**Dependence of the volume per atom of In6SbAs4P (Cm) on share of In replaced by Al**

Calculations with PBEsol in the unnamed plane-wave code were used to find the share of In replaced by Al at which In6SbAs4P (Cm) has a volume per atom of 27.6 Å³, within 0.4 Å³. Calculations are available only at 0, 33.3, 50, 83.3 and 100 %.

The first run, at 83.3 %, gave 24.1 Å³.

Since one run alone gives no direction and the value was too low, a second run followed at 50 %. It yielded 25.8 Å³.

Drawing a straight line through the last two results gives about 15 % for the target. The closest setting available, 0 %, gave 28.7 Å³.

A linear estimate from the last two runs places the target near 19 %. We used the nearest available setting, 33.3 %, and obtained 26.7 Å³.

The search ends without a suitable setting. The neighbouring settings 0 % and 33.3 % bracket the target of 27.6 Å³. Both results lie outside the tolerance. The nearer result is 26.7 Å³, obtained at 33.3 %. Linear interpolation places the target at about 18 %.

The runs described in this section are listed below in the order of execution.

| share replaced (%) | volume per atom (Å³) |
|---|---|
| 83.3 | 24.1 |
| 50 | 25.8 |
| 0 | 28.7 |
| 33.3 | 26.7 |